**Search over pressure for a target mean nearest-neighbour distance of SiC (zinc blende)**

At which pressure does the mean nearest-neighbour distance of SiC (zinc blende) reach 1.8368 Å, within 0.0001 Å? Calculations with Tersoff in LAMMPS answer this. The available settings are limited to 0, 5, 10 and 15 GPa.

A first calculation at 0 GPa yields 1.8531 Å. So far the value is too high. It is known that pressure usually brings the atoms closer together. This points to 5 GPa as the next setting. The result is 1.8409 Å. That moved toward the target but stopped short. A run further on, at 10 GPa, gives 1.8369 Å. This matches the target of 1.8368 Å within the tolerance. The search stops here.